Lattice parameter c of ScAl3O6 (Cm) as a function of share of Al replaced by In

Calculations with LDA in CP2K 2026.2 were used to determine the share of Al replaced by In at which the lattice parameter c of ScAl3O6 (Cm) reaches 6.36 Å, within 0.03 Å. No settings other than 0, 33.3, 66.7 and 100 % were considered in the calculations.

At 66.7 %, the first run yields 6.67 Å. This is too high, and the direction cannot be told from one run, so a second run is made at 0 %, giving 6.29 Å. Since the target falls between the results at 0 % and 66.7 %, the next run is made at 33.3 %, between the two. It yields 6.37 Å. The target 6.36 Å is thereby reached within the tolerance, and no further runs were made. An interpolation between the runs gives about 29.1 % for exactly 6.36 Å.